Target: a band gap of 1.657 eV for AgHgSI (Pmma), to within 0.005 eV. Variable: biaxial strain in the (001) plane. Calculations: r2SCAN, VASP. Calculations are available only at 0, +0.8, +1.6 and +2.4 %.

An initial calculation at 0 % gives 1.583 eV.

The value from the first run, taken at the outermost setting, was too low. This left one side of the range open, and +1.6 % was tried next, with the result 1.656 eV. This meets the target within the tolerance. No further runs were made.